Calculations with PBEsol in Quantum ESPRESSO 7.5 are used to answer one question: at which strain along [0001] under uniaxial stress does GaInN2 (R-3m) reach an elastic constant C13 of 79.5 GPa, within 1.0 GPa? Only a fixed set of settings can be run: 0, +1, +2 and +3 %.

The search begins at 0 %, and this run gives 97.7 GPa. The first setting tried was the outermost one available. The value it produced was too high. Only one direction is left open. The next run uses +1 % and returns 88.6 GPa. The last two runs define a straight line. It meets the target at about +2.0 %, so we take the nearest setting, +2 %. The result is 79.6 GPa. We are now within the tolerance, and the search is complete.